Problem: which of the 10 crystals that contain antimony has a minimum direct gap of 2.2 eV, to within 0.2 eV? The minimum direct gap is calculated with GLLB-SC in GPAW, one candidate at a time. All structures were first relaxed using r2SCAN.

The candidates are listed below with their mean atomic mass, which is known beforehand.

| candidate | structure | mean atomic mass (u) |
|---|---|---|
| Sr2YSbO6 | Fm-3m | 48.19 |
| InAlSb2 | P3m1 | 96.33 |
| AlIn2Sb3 | P3m1 | 103.65 |
| K3SbCl6 | Fm-3m | 45.18 |
| Al2Ga3Sb5 | Imm2 | 87.19 |
| NbSbO4 | P2_1/c | 46.44 |
| OsSb2 | Pnnm | 144.58 |
| TiCoSb | half-Heusler | 76.19 |
| AlIn2Sb2As | Imm2 | 95.84 |
| AlIn2Sb3 | Imm2 | 103.65 |

Among crystals that contain antimony, a higher mean atomic mass has mostly gone with a smaller minimum direct gap in earlier results, and we use this to choose.

The calculation for NbSbO4, taken first, gives 3.7 eV. Above target, so the next candidate has a higher mean atomic mass. This is TiCoSb, at 76.19 u, giving 2.2 eV. This crystal therefore meets the requirement, which ends the search.